The question: which of 10 crystals that contain hafnium has a band gap of 2.3 eV, within 0.2 eV? The band gap is calculated with PBE in Quantum ESPRESSO 7.5, for one candidate at a time. Structural relaxation was done first, with PBEsol, not with the method used for the values here. We start from the mean atomic mass, which is known for all candidates:

| candidate | structure | mean atomic mass (u) |
|---|---|---|
| HfSi2SnO8 | Pm | 40 |
| ZrHf2TiO8 | R3m | 52 |
| SrCaHf2O6 | P4/mmm | 58 |
| Hf4CN2 | I4/mmm | 108 |
| HfSiO4 | P4/nbm | 45 |
| Hf4AlN3 | P6_3/mmc | 98 |
| HfMoCN | Pm | 75 |
| HfTiO4 | Cmmm | 48 |
| BaHfCuO4 | I4mm | 63 |
| HfTiWMoSi4 | Pmm2 | 77 |

Earlier results for crystals that contain hafnium show a pattern. Those with a higher mean atomic mass mostly have a smaller band gap. This guides our choice.

Start with BaHfCuO4. The calculated band gap is 0.0 eV. This is below the target. Next comes HfSi2SnO8, whose mean atomic mass is lower: 40 u. It gives 2.5 eV. So this crystal is the one sought. We stop here.